For ZnCu (CsCl type), which pressure gives a Poisson's ratio of 0.369, to within 0.001? Calculations with PBEsol, run in VASP, will tell us. Calculations can only be run at the following settings: 0, 2.5, 5 and 10 GPa.

The first run, at 2.5 GPa, gives 0.373.

This is too high. With only one run it is not clear which way to go, so a second run is made at 5 GPa. It gives 0.376.

A linear estimate from the last two runs puts the target at about -0.8 GPa. The nearest setting we can use is 0 GPa, giving 0.369.

This is within the tolerance, so the search stops here.

The runs discussed so far are summarised below, in the order in which they were performed.

| pressure (GPa) | Poisson's ratio |
|---|---|
| 2.5 | 0.373 |
| 5 | 0.376 |
| 0 | 0.369 |